Using PBE in the unnamed code, we search for the pressure at which the shortest interatomic distance of Sb (diamond) lies within 0.010 Å of 3.061 Å. Runs are available only at -1, 0, 0.3, 0.7, 1.5, 5 and 7.5 GPa, and no intermediate settings may be used.

A first calculation at 0 GPa yields 3.025 Å. At this stage the value is too low. It is known that pressure usually brings the atoms closer together, and so the setting -1 GPa should bring the value closer to the target. The run gives 3.060 Å. That is close enough to 3.061 Å to meet the tolerance, and the search is therefore finished.